A crystal with a wanted Young's modulus among crystals that contain iodine

Problem: which of 12 crystals that contain iodine has a Young's modulus of 31.5 GPa, within 2.0 GPa? The Young's modulus is calculated for one candidate at a time with LDA in SIESTA. For each candidate, the mean nearest-neighbour distance from earlier calculations is listed here.

| candidate | mean nearest-neighbour distance (Å) |
|---|---|
| Be2PI (P3m1) | 2.17 |
| Be2AsI (P3m1) | 2.24 |
| Cs2CdPbI6 (Fm-3m) | 3.18 |
| AgI (wurtzite) | 2.77 |
| Mg2PI (P3m1) | 2.54 |
| Li4I3Cl (P3m1) | 2.57 |
| Li3ICl2 (I4/mmm) | 2.48 |
| MgScS2I (I-4m2) | 2.53 |
| Li6IBrCl4 (Cmmm) | 2.48 |
| CuAgI2 (P3m1) | 2.62 |
| Cu4ICl3 (P-43m) | 2.32 |
| Na4H3I (Pm-3m) | 2.76 |

For crystals that contain iodine, a larger mean nearest-neighbour distance mostly goes with a lower Young's modulus, as earlier results show. We use this to choose.

We begin with Mg2PI and obtain 23.9 GPa. As the value falls short of the target, the next candidate should have a smaller mean nearest-neighbour distance. This is Li3ICl2, at 2.48 Å, which gives 52.0 GPa. To bring the result down, the search picks a crystal with a larger mean nearest-neighbour distance: MgScS2I (2.53 Å). It gives 30.3 GPa. Since this crystal meets the target, the search is complete after three runs.